We want to find the biaxial strain in the (001) plane at which RbNaH2O2 (Pm) has a minimum optical phonon frequency of 70.35 cm⁻¹, give or take 0.20 cm⁻¹. The runs use PBE in VASP. Only the settings 0, +1, +2 and +3 % can be computed, and the search is restricted to these values.

The first run, at 0 %, gives 70.68 cm⁻¹. Because the first run already sat at the end of the range and came out too high, every remaining setting lies on one side of it. We therefore continued with +2 % and obtained 68.26 cm⁻¹. Since the results at 0 % and +2 % bracket the target, the next run is at +1 %, between the two. This gives 69.90 cm⁻¹. Settings 0 % and +1 % bracket the target of 70.35 cm⁻¹, but neither result lies within the tolerance, and there is no available setting between them. The best we can report is 0 %, which gave 70.68 cm⁻¹. Linear interpolation between the two places the target at about +0.4 %.